Tuning the mean nearest-neighbour distance of GaAs (zinc blende) by strain along [001] under uniaxial stress

At which strain along [001] under uniaxial stress does the mean nearest-neighbour distance of GaAs (zinc blende) come to 2.5052 Å, to within 0.0008 Å? This question is addressed through GFN1-xTB calculations carried out in tblite. Calculations can be carried out only at the following settings: 0, +1.5, +3 and +4.5 %.

The initial run was made at 0 % and produced 2.5011 Å. It is established that stretching a crystal usually moves its atoms apart. Given that the value so far is too low, the next setting to examine is +3 %, and its result is 2.5106 Å. A straight line through the last two runs reaches the target at about +1.3 %. The nearest available setting is +1.5 %, which gave 2.5053 Å. The result is within the tolerance, so no further runs are required.